Among 10 crystals of space group Cmmm, one with a volume per atom of 22.2 Å³ within 0.4 Å³ is sought. Candidates are calculated one after the other with PBE using CP2K 2026.2. The following table lists the known mean atomic mass of each candidate.

```
candidate	mean atomic mass (u)
MgAg3	86.98
Zr4CN3	52.37
TaAlO4	45.32
LaGa2Pd	96.19
Al4CuRh	45.73
Ca3ZnF8	28.13
ZrHf2NbN4	74.64
HfSnS4	70.91
NbV	71.92
HfW	181.17
```

For crystals of space group Cmmm, previous results suggest that the mean atomic mass and the volume per atom tend to rise together: those with a higher mean atomic mass mostly have a larger volume per atom. This serves as a guide in the present search.

1. The calculation for Al4CuRh, taken first, gives 16.8 Å³.
2. This value is too low, so a crystal with a higher mean atomic mass is considered next: LaGa2Pd, whose mean atomic mass is 96.19 u. It gives 21.9 Å³.

This crystal is therefore the one that was sought, and the search ends after two runs.